Li3Sb (P6_3/mmc): solving for the biaxial strain in the (0001) plane that yields a given volume per atom

At what biaxial strain in the (0001) plane does Li3Sb (P6_3/mmc) reach a volume per atom of 20.2 Å³, to within 0.1 Å³? To find out, we run PBEsol calculations in VASP 6.6.1 at several settings. Only the following settings are available for runs: 0, +1.2, +2.4 and +3.6 %.

The first run, at 0 %, gives 19.3 Å³. The current result is too low. It is known that stretching a crystal usually gives it more volume, so the search continues with +2.4 %. This gives 20.2 Å³. Since the value is within the tolerance, the workflow stops at this point.